### Finding a crystal with a wanted substitution energy among point defects in crystals that contain nitrogen

Using VASP with PBEsol, the substitution energy is calculated for one candidate at a time, to find which of 10 point defects in crystals that contain nitrogen has a value of 4.71 eV, within 0.30 eV. From previous calculations, the change in volume per atom is known for all of the candidates. These values are collected in the table.

| candidate | crystal structure | defect | change in volume (%) |
|---|---|---|---|
| GaAlN2 | Pm | C-doped, cell of 24 atoms | 1.19 |
| Ca3SbN | Pm-3m | As-doped, cell of 35 atoms | -0.87 |
| ZrHfTi2N4 | I4/mmm | Pb-doped, cell of 32 atoms | 2.89 |
| YGaN2 | P-4m2 | Ca-doped, cell of 32 atoms | -0.11 |
| NbW2CN2 | P-6m2 | As-doped, cell of 24 atoms | 5.16 |
| NbN | NiAs type | P-doped, cell of 36 atoms | 2.88 |
| MoN | P6_3/mmc | W-doped, −0.8% biaxial strain in the (0001) plane, cell of 32 atoms | 0.11 |
| BN | zinc blende | In-doped, cell of 54 atoms | 5.18 |
| ZrHf3C3N | R3m | P-doped, cell of 32 atoms | 2.59 |
| Al5GaN6 | P3m1 | C-doped, cell of 48 atoms | 0.51 |

Previous results for point defects in crystals that contain nitrogen indicate that the substitution energy is mostly higher where the change in volume per atom is larger. This relation guided the search.

For the first candidate, C-doped GaAlN2, the calculated substitution energy is 3.76 eV. Since the result is below the target, a crystal with a larger change in volume per atom is chosen next. This is P-doped ZrHf3C3N, whose change in volume per atom is 2.59 %, and it gives 1.06 eV. Here the rule of thumb fails, because the result for P-doped ZrHf3C3N moved away from the target. The change in volume per atom alone does not decide the outcome, so the search continues. Since the result is below the target, a crystal with a larger change in volume per atom is chosen next. This is As-doped NbW2CN2, whose change in volume per atom is 5.16 %, and it gives 4.68 eV. This matches the target of 4.71 eV within the tolerance, so the search among the crystals ends here.